The biaxial strain in the (11-20) plane at which K3I2Cl (P-3m1) reaches a given strain normal to the plane

This part of the data set asks at which biaxial strain in the (11-20) plane the strain normal to the plane of K3I2Cl (P-3m1) reaches -2.0 %, within 0.2 %. The answer comes from calculations with PBEsol in the unnamed code. Calculations exist at -2.4, -1.2, +1.2 and +2.4 %. Settings in between were not run.

The first run, at -1.2 %, gives 1.0 %. The value so far is too high. Since a crystal that is stretched in a plane usually gets thinner across it, the next run uses +2.4 %, which gives -1.9 %. This is within the tolerance, and the search ends after two runs.